At which biaxial strain in the (0001) plane does the volume per atom of GeC (P6_3mc) come to 11.773 Å³, within 0.040 Å³? This is determined with PBEsol in Quantum ESPRESSO 7.5. The accessible settings are limited to -2, -1, 0, +1 and +2 %.

At 0 %, the first run yields 11.867 Å³. The result is too high. It is known that stretching a crystal usually gives it more volume, which points to -1 %. The run at -1 % gives 11.657 Å³. No setting meets the tolerance. The target 11.773 Å³ lies between the results for the neighbouring settings -1 % and 0 %, and neither is close enough. The closest is 0 %, with 11.867 Å³. Linear interpolation reaches the target at about -0.4 %.